The task is to find, among 8 crystals that contain tin, a crystal with a minimum direct gap of 0.41 eV, within 0.05 eV. Candidates are calculated one at a time with r2SCAN+rVV10 in VASP 6.6.1. Prior to these calculations, the structures were relaxed with rVV10. The candidates and their known mean atomic mass are as follows.

\begin{tabular}{lrr}
\hline
candidate & structure & mean atomic mass (u) \\
\hline
GeSnSe2 & Pmn2\_1 & 87.32 \\
SrSnO2 & Cmc2\_1 & 59.58 \\
SnS & Pnma & 75.38 \\
ZrSn3S8 & P-3m1 & 58.65 \\
SnSb2Te4 & R-3m & 124.66 \\
CdSnO2 & Cmc2\_1 & 65.78 \\
CdSnO2 & P4mm & 65.78 \\
TiSnPb2O6 & P4mm & 67.70 \\
\hline
\end{tabular}

Earlier results for crystals that contain tin show that a higher mean atomic mass mostly comes with a smaller minimum direct gap. This trend guides the choice of candidates.

The first candidate is TiSnPb2O6, with a calculated minimum direct gap of 2.82 eV. The result is too high. The next candidate, SnSb2Te4, has a higher mean atomic mass (124.66 u) and gives 0.24 eV. Too low. Moving to a lower mean atomic mass, the next candidate is GeSnSe2 (87.32 u), with a result of 1.03 eV. Outcome of the screening: no match. Expected range of mean atomic mass, from the results and the search rule: 87.32 u to 124.66 u. Untried candidates in that range: none. Closest computed value: 0.24 eV, for SnSb2Te4.